# Search over biaxial strain in the (001) plane for a wanted strain normal to the plane of NbH (I4/mmm)

Sought: the biaxial strain in the (001) plane at which NbH (I4/mmm) has a strain normal to the plane of 1.04 %, within 0.20 %. Calculations with PBEsol in VASP 6.6.1. Only the settings -1.5, -0.75, +0.75 and +1.5 % are available for runs.

Starting at +1.5 %, the result is -1.49 %.

+0.75 % comes next, because the value is too low and a crystal that is stretched in a plane usually gets thinner across it. It yields -0.80 %.

A straight line through the last two results points to about -1.25 %. The nearest setting, -1.5 %, gives 2.19 %.

By a straight line through the last two runs, the target lies at about -0.63 %. Run at -0.75 %, the nearest available: 1.01 %.

That matches 1.04 % within tolerance, and the search stops here, after four runs.

Runs in chronological order:

```
strain (%)  normal strain (%)
1.5                     -1.49
0.75                    -0.80
-1.5                     2.19
-0.75                    1.01
```